The aim here is to find, among 12 crystals that contain aluminium, one with a transverse speed of sound of 3.384 km/s to within 0.100 km/s. Each candidate gets its own PBE calculation in VASP 6.6.1, one after the other.

The table below collects the mean nearest-neighbour distance of each candidate, taken from earlier calculations.

| candidate | structure | mean nearest-neighbour distance (Å) |
|---|---|---|
| AlGa2InO6 | Cm | 1.90 |
| AlGaInP3 | P3m1 | 2.41 |
| Al4As3P | Pm | 2.44 |
| AlCoCu | P3m1 | 2.50 |
| Cs2AlAgBr6 | Fm-3m | 2.85 |
| ScAl5N6 | R3 | 1.92 |
| Al3GaS6 | R3 | 2.39 |
| Al3GaSb4 | P-43m | 2.70 |
| AlGa2In2P5 | R3m | 2.43 |
| SrZrAl2O6 | P4/mmm | 2.00 |
| LaLuAl2O6 | R3 | 1.99 |
| Al2CuRu | P4/mmm | 2.59 |

Previous calculations on crystals that contain aluminium show a pattern: where the mean nearest-neighbour distance is larger, the transverse speed of sound is mostly lower. This steers our choice.

The first candidate is LaLuAl2O6, and it gives 3.814 km/s.

That is too high, so we moved to a crystal with a larger mean nearest-neighbour distance: SrZrAl2O6, at 2.00 Å. It gives 4.984 km/s.

The result for SrZrAl2O6 moved away from the target, against the rule of thumb, so the mean nearest-neighbour distance is not all that matters. We carry on with the search. To bring the value down to the target, we chose a crystal with a larger mean nearest-neighbour distance, namely Al4As3P at 2.44 Å. The result is 3.412 km/s.

This is the one we were looking for, found after three runs.